Among 11 crystals of four elements, we want one whose effective hole mass is 1.40 mₑ, within 0.10 mₑ. The effective hole mass comes from PBE+D3(BJ) calculations in CP2K, one crystal at a time. The crystal structures were relaxed beforehand with another method, PBE.

Earlier calculations provide one more number per candidate, the band gap. See the table.

```
candidate    structure  band gap (eV)
Lu4Al3GaO12         R3           3.63
Li6AsPO8            Pm           4.41
ZnCd3Te2Se2       Cmm2           0.46
AlGa6InP8           Pm           1.28
Mg4SiSnO8        F-43m           3.07
Ca2MgZn3O6          R3           1.71
Al3Ga2As3P2         Cm           1.46
SiGe2SnO8         Pmmm           1.33
AlGaInP3            Cc           1.54
Si6GeSnO16        Fmmm           3.28
AlGaCu2Te4         I-4           0.40
```

Among crystals of four elements, the effective hole mass is mostly larger where the band gap is larger. This is known from earlier results. We choose candidates with it in mind. The search begins with Lu4Al3GaO12, which gives 1.78 mₑ. The value is above the target. So the next crystal should have a smaller band gap. Si6GeSnO16 has 3.28 eV, and it gives 1.37 mₑ. This meets the target: Si6GeSnO16 gives 1.37 mₑ. The search took two runs.